# Which of the crystals that contain magnesium has the wanted band gap

Which of 12 crystals that contain magnesium has a band gap of 3.5 eV, within 0.2 eV? The band gap is calculated for one candidate at a time, with BLYP in SIESTA. Relaxation of the structures was done earlier, with PBEsol. The table below gives the mean atomic mass of each candidate, which is already known.

| candidate | mean atomic mass (u) |
|---|---|
| MgZnIn4O8 (F-43m) | 48.35 |
| MgZnAlGa3O8 (R3m) | 32.42 |
| MgCo6Si4Ge2 (P3m1) | 48.88 |
| MgAl2 (P-3m1) | 26.09 |
| Mg2AlGa3O8 (R-3m) | 29.48 |
| MgCr2O4 (spinel) | 27.47 |
| Mg5CdO6 (Cmmm) | 27.49 |
| MgZnAl4O8 (F-43m) | 23.26 |
| Mg5HgO6 (Cmmm) | 34.84 |
| Mg2SiO4 (P-3m1) | 20.10 |
| MgZn3O4 (P3m1) | 35.56 |
| MgZn13 (Fm-3c) | 62.45 |

For crystals that contain magnesium, earlier results link the mean atomic mass and the band gap. A higher mean atomic mass mostly means a smaller band gap. The choice of candidates follows this rule.

For Mg2SiO4, the first candidate, the calculated band gap is 4.9 eV. This is too high, so the next candidate has a higher mean atomic mass: Mg2AlGa3O8, with 29.48 u. It gives 3.6 eV. The target of 3.5 eV is met by Mg2AlGa3O8, with 3.6 eV, after two runs.